The task is to find, among 9 crystals of four elements, one whose band gap is 2.664 eV to within 0.100 eV. Each candidate is calculated in turn with LDA in GPAW 26.7.0. Before these calculations, the structures had been relaxed with PBEsol, which is not the method used for the values here.

We do know one thing in advance: the mean atomic mass of each candidate, listed below.

| candidate | structure | mean atomic mass (u) |
|---|---|---|
| HfSi2SnO8 | Immm | 40.1 |
| SiGeSn2O8 | P3 | 38.8 |
| HfTaNiSi2 | I-4m2 | 94.9 |
| AlGaInAs3 | P3m1 | 72.7 |
| SrTi2PbO6 | Fm-3m | 48.7 |
| AlGaInN3 | Cm | 42.3 |
| Fe2RuBiO6 | R3 | 51.8 |
| MgZnGeO4 | Imma | 32.3 |
| InCuAu2Sn4 | Pmn2_1 | 130.9 |

The search is guided by a trend seen in earlier results for crystals of four elements, where a higher mean atomic mass mostly goes with a smaller band gap. The search starts at HfTaNiSi2, and the band gap we obtain is 0.000 eV. The result is below the target, so the next candidate should have a lower mean atomic mass. We take SiGeSn2O8, whose mean atomic mass is 38.8 u, and get 2.659 eV. So this crystal fits the target within the tolerance, and we stop here.